## Share of Cd replaced by Zn required for a target band gap in Cd5SeS4 (Imm2)

Target: a band gap of 2.101 eV for Cd5SeS4 (Imm2), within 0.050 eV. Parameter: share of Cd replaced by Zn. Method: r2SCAN in GPAW 26.7.0. Permitted settings for the runs: 0, 20, 60, 80 and 100 %.

Run 1 at 100 % gives 2.387 eV.
Starting from an end setting gave a result that is too high. The search therefore proceeds in the one direction left open, to 60 %, where the result is 1.845 eV.
A straight line through the last two runs reaches the target at about 79 %. The nearest available setting is 80 %, which gives 2.094 eV.
The deviation from the target is within the tolerance, which ends the search.